# Searching films with (0001) faces for a given work function

Task: among 8 films with (0001) faces, identify one whose work function is 3.69 eV to within 0.04 eV. The work function is obtained with LDA calculations in SIESTA 5.4.2, one crystal at a time.

From earlier calculations, the mean nearest-neighbour distances of the candidates are as follows.

```
candidate        crystal structure                     film  mean nearest-neighbour distance (Å)
Rh2O3(0001)                   R-3c                    4.7 Å                                1.930
Tl(0001)                         –  14 Å, Tl at the surface                                3.273
Sb(0001)                      R-3m                   14.7 Å                                2.919
In3Ag3Au2(0001)                  –  10 Å, In at the surface                                2.880
In3Ni2(0001)                 P-3m1                   15.8 Å                                2.595
CoNi2(0001)              CdI2 type                    6.0 Å                                2.385
Ti3Sn(0001)                      –   7 Å, Sn at the surface                                2.809
Co3Ni2(0001)                     –  10 Å, Ni at the surface                                2.382
```

Earlier results suggest that, for films with (0001) faces, a larger mean nearest-neighbour distance usually comes with a smaller work function, so we choose accordingly.

1. The calculation for Co3Ni2(0001), taken first, gives 4.98 eV.
2. Since the value exceeds the target, we choose a larger mean nearest-neighbour distance: Tl(0001) (3.273 Å), which gives 3.69 eV.

That is close enough to the target, so this crystal is the answer.